I go through 8 crystals of space group P4mm one by one, calculating the maximum atomic spin moment with WC in Quantum ESPRESSO, until one is within 0.10 μB of 2.88 μB. Before these calculations I had relaxed all crystal structures with PBE. Earlier calculations give the following density of states near the Fermi level for the candidates:

```
candidate   DOS within 0.2 eV of the Fermi level (states/eV per atom)
Co2Cu4PdPt                                                      0.755
MnFeCo3Ni3                                                      1.006
Mn3GaFe3Ge                                                      0.719
CoNi2Pt                                                         1.309
MnFeNi3Pd3                                                      0.704
MnFeNi3Pt3                                                      0.720
Ni2PdPt                                                         1.456
TiAlNiCu                                                        0.838
```

I go by a trend from earlier results for crystals of space group P4mm: the ones with a higher density of states near the Fermi level mostly have a smaller maximum atomic spin moment.

1. The first crystal I calculate is TiAlNiCu, with a maximum atomic spin moment of 0.35 μB.
2. Since the value is too low, I pick Mn3GaFe3Ge, whose density of states near the Fermi level is lower at 0.719 states/eV per atom. Result: 2.17 μB.
3. Below target, so I go to MnFeNi3Pd3, with a lower density of states near the Fermi level of 0.704 states/eV per atom, and get 3.50 μB.

No match found. I made three runs in total. The data so far and the search rule suggest the crystal should have a density of states near the Fermi level from 0.704 states/eV per atom to 0.719 states/eV per atom, but every candidate left untried falls outside that range. The closest was MnFeNi3Pd3 (3.50 μB).